For TiAl (WC type), we search for the biaxial strain in the (0001) plane that brings the Fermi velocity to 3.29 ×10⁵ m/s, allowing a deviation of 0.01 ×10⁵ m/s. All runs use LAK in VASP. Only the following settings are available for runs: -1, 0, +1 and +2 %.

A first calculation at +2 % yields 3.19 ×10⁵ m/s. An initial calculation at the limit of the range gave a value below the target. Only settings in one direction are therefore left, and 0 % follows with 3.25 ×10⁵ m/s. A straight line through the last two runs reaches the target at about −1.3 %. The nearest available setting is −1 %, which gives 3.29 ×10⁵ m/s. We have reached the target of 3.29 ×10⁵ m/s within the tolerance, which ends the search.